This search varies the pressure for Cs2CaSnBr6 (P4/mmm). The target is a lattice parameter c of 11.606 Å, give or take 0.020 Å. The calculations use PBE in GPAW. The runs are limited to 0, 0.5, 1 and 2 GPa.

The search begins with a run at 2 GPa, which gives 11.369 Å. The value so far is too low. We know that pressure usually shortens the lattice parameters. This points to 1 GPa as the next setting. It gives 11.517 Å. Drawing a straight line through the last two results gives about 0.40 GPa. The nearest setting we can use is 0.5 GPa. There the value is 11.602 Å. This result meets the target. The search stops after three runs.

The runs appear below in the order in which they were carried out.

\begin{tabular}{lr}
\hline
pressure (GPa) & c (Å) \\
\hline
2 & 11.369 \\
1 & 11.517 \\
0.5 & 11.602 \\
\hline
\end{tabular}